Which of 9 crystals of space group P3m1 has an effective electron mass of 0.29 mₑ, within 0.01 mₑ? We calculate the effective electron mass one candidate at a time with PBEsol+D3 in GPAW.

The following table gives the minimum direct gap of the candidates, taken from earlier calculations.

```
candidate  minimum direct gap (eV)
Ga3AsP2                      1.218
Al3SbAs2                     0.773
Ga3AlN4                      2.233
ZnCdSe2                      0.742
Al5GaN6                      3.393
AlGa3P4                      1.470
Al4Se3S                      2.150
Ga3InSe4                     0.516
Ga3AlAs4                     0.664
```

Among crystals of space group P3m1, a larger minimum direct gap mostly goes with a larger effective electron mass, according to earlier results. This guides which candidate we try.

First comes Ga3AlN4, with a result of 0.20 mₑ.

Too low, so we pick Al5GaN6, with a larger minimum direct gap of 3.393 eV, and get 0.29 mₑ.

The search therefore ends with this crystal as the one we are looking for.